## GaInAs2 (P-4m2): finding the pressure that gives the wanted lattice parameter c

We want the pressure that brings the lattice parameter c of GaInAs2 (P-4m2) to 5.8642 Å, give or take 0.0070 Å. Calculations with LDA, run in CP2K 2026.2, are used to find it. The set-up allows 0, 1.5, 3, 4.5 and 6 GPa only, so any answer has to come from one of these.

Starting at 6 GPa, the result is 5.7161 Å.

4.5 GPa was chosen next because pressure usually shortens the lattice parameters and the last value was too low. It comes out at 5.7470 Å.

The last two runs, joined by a straight line, point to roughly −1.2 GPa. Running at 0 GPa, the nearest available, gives 5.8617 Å.

That is within the tolerance of the target, so the search stops here after three runs.